Screening crystals with the wurtzite structure by lattice parameter c

The aim is a crystal with a lattice parameter c of 6.69 Å, within 0.09 Å, chosen from 14 crystals with the wurtzite structure. Candidates are calculated one by one with rev-vdW-DF2 in CP2K.

Each candidate comes with a known mean atomic mass, given in this table.

\begin{tabular}{lr}
\hline
candidate & mean atomic mass (u) \\
\hline
AlAs & 51 \\
HfN & 96 \\
GeSn & 96 \\
WP & 107 \\
CdO & 64 \\
SiGe & 50 \\
WC & 98 \\
SiSn & 73 \\
WAs & 129 \\
InN & 64 \\
CdS & 72 \\
AlP & 29 \\
ZnTe & 96 \\
GePb & 140 \\
\hline
\end{tabular}

I rely on a pattern seen earlier for crystals with the wurtzite structure: those with a higher mean atomic mass mostly show a larger lattice parameter c.

For SiGe, the first candidate, I find 6.53 Å.

That is too low, so I turn to a crystal with a higher mean atomic mass: AlAs, at 51 u. It gives 6.65 Å.

This is close enough to the target of 6.69 Å, so I stop here with this crystal after two runs.